## Selecting by band gap among crystals of space group R3

The task is to identify, from 12 crystals of space group R3, a crystal whose band gap equals 2.897 eV within 0.100 eV. I proceed candidate by candidate, calculating the band gap with LDA in VASP. The crystal structures used here had previously been relaxed with PBEsol.

The following table shows the mean atomic mass for each candidate, known in advance.

```
candidate   mean atomic mass (u)
AlGa2InO6                  37.72
Al4NiPt3                   93.98
AlGa2InS6                  47.36
Cu2GeSnO6                  41.44
KLiNb2O6                   32.78
AlGa2InSe6                 75.51
AlGa3O6                    33.21
Mg2GeSnO6                  33.59
TiRuBi2O6                  66.29
Y3AlO6                     38.97
Na2TaNbO6                  41.58
ScAlIn2O6                  39.76
```

For crystals of space group R3, previous results indicate that the band gap is mostly smaller when the mean atomic mass is higher. This tells me which candidate to take next.

The search starts with AlGa3O6. Its band gap is 3.348 eV. The result is above the target. Moving to a higher mean atomic mass, I took Y3AlO6, at 38.97 u, which gives 4.524 eV. The result for Y3AlO6 does not follow the rule of thumb and lies further from the target. The mean atomic mass is therefore not the only factor, and I continue. As the value is too high, I went on to TiRuBi2O6, whose mean atomic mass of 66.29 u is higher. The calculation gives 0.273 eV. From the last two results, a linear estimate gives a mean atomic mass of about 49.43 u for the target. The candidate left with the closest mean atomic mass is AlGa2InS6 (47.36 u), and it gives 0.943 eV. Since the value falls short of the target, the next candidate should have a lower mean atomic mass. I chose ScAlIn2O6 (39.76 u) and obtained 2.839 eV. I stop here, since this crystal meets the target of 2.897 eV.